Setting the maximum zone-centre phonon frequency without LO shift of TaC (rock salt) by strain along [111] under uniaxial stress

Target: a maximum zone-centre phonon frequency without LO shift of 555.30 cm⁻¹ for TaC (rock salt), to within 1.00 cm⁻¹, by varying the strain along [111] under uniaxial stress. Calculations were done with PBEsol in VASP. Only -1.5, 0, +1.5 and +3 % can be used as settings for the runs.

Starting at 0 %, we obtain 560.70 cm⁻¹. That is too high, and one run does not show which way to go, so we tried +1.5 % next, which gives 554.87 cm⁻¹. That meets the tolerance, and the search finishes after two runs. Between the runs, an exact 555.30 cm⁻¹ corresponds to roughly +1.39 %.